Finding the share of Te replaced by S that gives YTlTe2 (R-3m) a set mean nearest-neighbour distance

The question is which share of Te replaced by S brings the mean nearest-neighbour distance of YTlTe2 (R-3m) to 3.147 Å, within 0.020 Å. Each run uses PBEsol in VASP 6.6.1. Only the settings 0, 25, 50, 75 and 100 % are available for runs.

Run one: 100 %, with 2.839 Å. The first run used the extreme setting and gave a value that is too low, so only settings on one side remain. The next is 50 %, which gives 2.919 Å. Going further in the same direction, to 25 %, gives 2.986 Å. The step helped but fell short. A run further on, at 0 %, yields 3.143 Å. That meets the target of 3.147 Å within tolerance. The search stops here, after four runs.

All runs, in the order made:

```
share replaced (%)	mean nearest-neighbour distance (Å)
100	2.839
50	2.919
25	2.986
0	3.143
```